This entry searches for the biaxial strain in the (001) plane at which the density of Al4CuRu (P4/mmm) is 4.473 g/cm³, allowing 0.004 g/cm³. MACE-MPA-0 calculations in MACE supply the values. The setup allows runs at 0, +0.75, +1.5 and +2.25 %, with no settings in between or beyond these.

The run at 0 % comes out at 4.532 g/cm³. So far the result is too high. It is known that stretching a crystal usually lowers its density. That points to +1.5 % as the next setting, and it gives 4.476 g/cm³. This lies within the tolerance of the target, so the search ends here.